The aim is to find the thickness of a film with (100) faces at which the ionisation energy of NaLiGa2Te4 (I-4) reaches 5.332 eV, within 0.004 eV. This is determined from PBEsol calculations in VASP. Only the following settings can be computed: 6.8, 10.1, 13.5 and 16.9 Å.

The search begins at 6.8 Å, which gives 5.122 eV. Starting from an extreme setting gave a value that is too low. That leaves settings on one side only, and the next run, with 13.5 Å, gives 5.335 eV. With this result the target of 5.332 eV is met within the tolerance, after two runs in total.